At which biaxial strain in the (001) plane does the in-plane stress of K2Te (antifluorite) come to -0.261 GPa, within 0.050 GPa? PBE+D3 calculations in GPAW 26.7.0 were used to find out. Only the settings -2, -1, +1 and +2 % were available for runs.

Run one was done at +2 % and gave 0.443 GPa. Because more stretching needs more tensile stress, and because the value so far was too high, the search continued with -1 %. This run gave -0.230 GPa. The tolerance was met, and the search ended here.